At which pressure does the lattice parameter a of BaZr3O6 (R32) reach 5.879 Å, within 0.006 Å? This was determined with PBEsol calculations in VASP 6.6.1. Runs are restricted to 0, 5, 10 and 15 GPa.

The search begins at 0 GPa, where the result is 5.973 Å.
Given that pressure usually shortens the lattice parameters, and that the value so far is too high, the next setting is 5 GPa. It gives 5.932 Å.
From a straight line through the two most recent results, the target should be met at roughly 11.5 GPa. At 10 GPa, the nearest available setting, the result is 5.898 Å.
A straight line through the last two runs reaches the target at about 12.8 GPa. The nearest available setting is 15 GPa, which gives 5.867 Å.
Between the adjacent settings 10 GPa and 15 GPa the results enclose 5.879 Å without either lying within the tolerance. A linear estimate between them gives about 13.1 GPa. The closest of the computed results is 5.867 Å, obtained for 15 GPa.